### Matching a wanted mean nearest-neighbour distance within crystals of space group Cmcm

The question here is which of 12 crystals of space group Cmcm has a mean nearest-neighbour distance of 1.9009 Å, within 0.0300 Å. We calculate the mean nearest-neighbour distance for one candidate at a time, using r2SCAN+D3(BJ)-ATM in the unnamed code. Below are the candidates together with their known mean atomic mass.

```
candidate  mean atomic mass (u)
CaPdS2O                   45.32
MoB                       53.38
SrPdS2O                   54.83
VPO4                      24.32
NbPO4                     31.31
Zr2HfAlN                  80.39
NbCl5                     45.03
CaSO4                     22.69
MgZr2O5                   35.84
BaZnSO                    62.69
KY2CuS4                   51.09
TaPO4                     45.99
```

To choose among the candidates, we relied on a trend seen in earlier results for crystals of space group Cmcm: a higher mean atomic mass mostly comes with a larger mean nearest-neighbour distance. The first candidate is KY2CuS4, and its mean nearest-neighbour distance comes out as 2.5707 Å. To bring the value down, we take CaSO4, which has a lower mean atomic mass (22.69 u). This gives 1.6213 Å. A straight-line estimate through the latest two results gives a mean atomic mass of about 31.05 u. Of the candidates not yet calculated, NbPO4 lies nearest, at 31.31 u, and yields 1.6240 Å. To bring the value up, we take NbCl5, which has a higher mean atomic mass (45.03 u). This gives 2.4762 Å. The next candidate is chosen with a straight line through the last two results, which meets the target at a mean atomic mass of about 35.77 u. This is closest to MgZr2O5 (35.84 u), which gives 2.0232 Å. The search is stopped at this point. Taken together, the results and the search rule place the mean atomic mass of the wanted crystal between 31.31 u and 35.84 u, with 1.9009 Å as the aim. No untried candidate has a mean atomic mass inside that interval. The nearest value we obtained was 2.0232 Å, for MgZr2O5.